We looked for the biaxial strain in the (010) plane at which La2AlSi (Amm2) has a volume per atom of 25.80 Å³, to within 0.07 Å³, using PBEsol in Quantum ESPRESSO. Runs were only possible at -4.5, -3, -1.5 and 0 %.

A first run was made at 0 % and gave 26.22 Å³.

Because stretching a crystal usually gives it more volume and the last result was too high, the next setting followed directly: -1.5 %. Its run gave 25.77 Å³.

With that, the target was met and the search was closed.

Between the runs, interpolation placed exactly 25.80 Å³ at about -1.40 %.